### Search over share of Mo replaced by W for a target lattice parameter c of TaMo3CN3 (P3m1)

Which share of Mo replaced by W gives TaMo3CN3 (P3m1) a lattice parameter c of 11.6591 Å within 0.0080 Å? Calculations with PBE in VASP 6.6.1 answer this. Runs are restricted to 0, 33.3, 66.7 and 100 %, with no intermediate settings possible.

The first run, at 0 %, gives 11.4907 Å. Too low a value from the first run, made at the outermost setting, leaves one side to search. Running 66.7 % next yields 11.5911 Å. The last step went the right way but not far enough. Going further, to 100 %, gives 11.6590 Å. The tolerance is met, and the search concludes.

Table of all runs in chronological order:

```
share replaced (%)    c (Å)
0                   11.4907
66.7                11.5911
100                 11.6590
```